# Finding the biaxial strain in the (0001) plane that gives CdPtF6 (R-3) the wanted band gap

At which biaxial strain in the (0001) plane does the band gap of CdPtF6 (R-3) come to 2.276 eV, within 0.005 eV? Calculations with PBEsol in GPAW 26.7.0 answer this. The settings that can be run are -2.4, -1.2, 0, +1.2 and +2.4 %, and nothing in between.

We start at 0 % and obtain 2.233 eV. With the result below the target and only one run done, the direction is unclear. A run at -1.2 % gives 2.259 eV.

Drawing a straight line through the last two results gives an estimate of about -2.0 %. We run at -2.4 %, the nearest available setting, and get 2.286 eV. Between the neighbouring settings -2.4 % and -1.2 %, the results bracket 2.276 eV, yet both miss the tolerance. Of the two, -2.4 % comes closest with 2.286 eV. Interpolating linearly, the target would be reached near -2.0 %.

For reference, here are the runs just described, listed in the order in which they were done.

```
strain (%)  band gap (eV)
0                   2.233
-1.2                2.259
-2.4                2.286
```